**Search over thickness of a hydrogen-capped film with (110) faces for a target band gap of SiGe (zinc blende)**

Calculations with PBE in CP2K 2026.2 were used to find at which thickness of a hydrogen-capped film with (110) faces the band gap of SiGe (zinc blende) came to 2.1 eV, within 0.1 eV. Runs were possible only at 4, 7.9, 11.9 and 15.8 Å.

The first calculation was done at 11.9 Å and gave 1.0 eV. The value fell short of the target, and one run alone gave no direction. A run at 15.8 Å followed and gave 0.9 eV. The last step went the wrong way, so the next run was at 7.9 Å, on the other side. It gave 1.3 eV. The direction was right, but the target was not yet reached, so 4 Å came next and gave 2.1 eV. This met the target within the tolerance. In all, four runs were made.